# Screening crystals of space group Cmmm for density

We seek, among 10 crystals of space group Cmmm, a crystal whose density is 7.2 g/cm³ to within 0.2 g/cm³. Each candidate is calculated in turn using PET-OMat-S in UPET. Known values of the mean atomic mass for the candidates are as follows.

\begin{tabular}{lr}
\hline
candidate & mean atomic mass (u) \\
\hline
FePd3 & 94 \\
Nb2Cr3WN6 & 51 \\
CdCo6Hg2Si3 & 79 \\
MnFeNiPt & 91 \\
MnNi5 & 58 \\
TiVO4 & 27 \\
HfCrN & 81 \\
Hf2Mo2CN & 96 \\
TiRu4Mo3 & 92 \\
LaCuPt4 & 164 \\
\hline
\end{tabular}

In earlier results for crystals of space group Cmmm, crystals with a higher mean atomic mass mostly have a higher density. This rule, which applies to crystals of space group Cmmm, directs the search.

A first calculation, for MnNi5, yields a density of 8.7 g/cm³. This result is too high. A crystal with a lower mean atomic mass is tried next. That is TiVO4, with a mean atomic mass of 27 u. It gives 4.3 g/cm³. A linear estimate based on the last two runs points to a mean atomic mass of about 47 u. Nb2Cr3WN6, at 51 u, is the nearest remaining choice and gives 8.5 g/cm³. The search stops here after three runs. The rule and the data collected up to this point place the mean atomic mass of the wanted crystal between 27 u and 51 u, and none of the remaining candidates falls in that range. Of all results, Nb2Cr3WN6's value of 8.5 g/cm³ came closest.